We search 13 crystals of three elements for a formation energy of −0.467 eV/atom, within 0.090 eV/atom, calculating one candidate after another with MACE-MPA-0+D3(BJ) in MACE 0.3.16.

Earlier calculations give the volume per atom of each candidate. The table below lists them.

| candidate | volume per atom (Å³) |
|---|---|
| CdHg3I8 (Pmm2) | 40.332 |
| Ge2CO2 (I-4m2) | 12.444 |
| VCu3S4 (P-43m) | 18.849 |
| In2TeSe (P-3m1) | 32.678 |
| BeHg4Te5 (Imm2) | 32.185 |
| AlGa3O6 (Cm) | 10.339 |
| Y3TaO7 (Cmcm) | 13.321 |
| Al6GaAs7 (R3m) | 22.781 |
| ScAlN2 (Pmmn) | 9.801 |
| Mg3BeO4 (P3m1) | 10.789 |
| NbBr2O (C2) | 22.765 |
| In4Se3S (R3m) | 29.450 |
| AlB2N3 (Cmc2_1) | 7.053 |

Earlier results for crystals of three elements show that those with a larger volume per atom mostly have a higher formation energy. We use this to choose the next candidate. Starting with VCu3S4, we get −0.598 eV/atom. Below the target, so a larger volume per atom is next: Al6GaAs7 with 22.781 Å³. Result: −0.411 eV/atom. That matches the target −0.467 eV/atom within the tolerance, so this is the crystal we wanted.